The task is to find, among 9 antimony-doped crystals, a crystal with a substitution energy of 1.1 eV, within 0.1 eV. The substitution energy is computed for one candidate after another, using PBEsol in the unnamed plane-wave code.

Earlier calculations provide one number per candidate, the change in volume per atom. The table shows them.

| candidate | crystal structure | defect | change in volume (%) |
|---|---|---|---|
| MgHfIn2O6 | P-3m1 | Sb-doped, cell of 40 atoms | 2.1 |
| CuAg5Sn2 | Pm | Sb-doped, cell of 32 atoms | 0.4 |
| Cu3PS4 | Pmn2_1 | Sb-doped, cell of 32 atoms | 2.6 |
| Mg2CdSeS2 | Cmc2_1 | Sb-doped, cell of 36 atoms | 1.5 |
| VCo2Sn | Heusler | Sb-doped, cell of 32 atoms | 0.1 |
| Pb7Te2S5 | C2/m | Sb-doped, cell of 28 atoms | −0.7 |
| PdSi | Pnma | Sb-doped, cell of 32 atoms | 2.4 |
| FeSi | CsCl type | Sb-doped, cell of 32 atoms | 3.2 |
| VMoN2 | P-6m2 | Sb-doped, cell of 32 atoms | 2.6 |

We can use a trend found in earlier results for antimony-doped crystals. In these crystals, the substitution energy is mostly higher where the change in volume per atom is larger. That guides our choice. We start with Sb-doped VMoN2. The calculation gives 5.7 eV. We are above the target. We therefore move to a smaller change in volume per atom. The candidate Sb-doped Pb7Te2S5 has −0.7 % and gives 1.1 eV. The value matches the target within the tolerance. This crystal is the one sought, found after two runs.